I wanted to find, among 13 films that contain sulfur, one with an electron affinity of 5.04 eV give or take 0.08 eV. Each candidate was calculated in turn with LAK in VASP. I took the crystal structures from an earlier relaxation with PBE and did not relax them again.

Here is the band gap for each candidate, taken from earlier calculations:

\begin{tabular}{lrrr}
\hline
candidate & crystal structure & film & band gap (eV) \\
\hline
Pb2SeS(11-20) & R-3m & 4.3 Å & 1.97 \\
Pb6SeS5(100) & C2/m & 12.8 Å & 1.59 \\
NaBiSeS(11-20) & R3m & 8.3 Å & 2.10 \\
SnPb2Se2S(11-20) & P3m1 & 8.6 Å & 1.31 \\
Lu2SO2(0001) & – & 12 Å, S at the surface & 2.91 \\
Cd3TeSeS(100) & Imm2 & 8.9 Å & 1.59 \\
CoSbS(001) & P2\_13 & 11.7 Å & 0.50 \\
PbS(110) & rock salt & 10.6 Å & 0.43 \\
Mg2SO(110) & P4/mmm & 19.4 Å & 3.87 \\
LaBiS3(11-20) & P3m1 & 6.9 Å & 2.36 \\
Mg3Te2S(10-10) & – & 12 Å, S at the surface & 3.10 \\
Rh2S3(0001) & R-3c & 5.3 Å & 0.17 \\
CdHgTeS(11-20) & – & 8 Å, Te at the surface & 1.05 \\
\hline
\end{tabular}

Among films that contain sulfur, a larger band gap has mostly gone with a smaller electron affinity in earlier results. I relied on that when picking candidates. For Mg2SO(110), my first candidate, the electron affinity is 1.99 eV. The value is too low, so PbS(110) is tried next for its smaller band gap of 0.43 eV. It gives 4.10 eV. To bring the value up, Rh2S3(0001) is chosen for its smaller band gap (0.17 eV). Result: 5.02 eV. This crystal is the one I was searching for.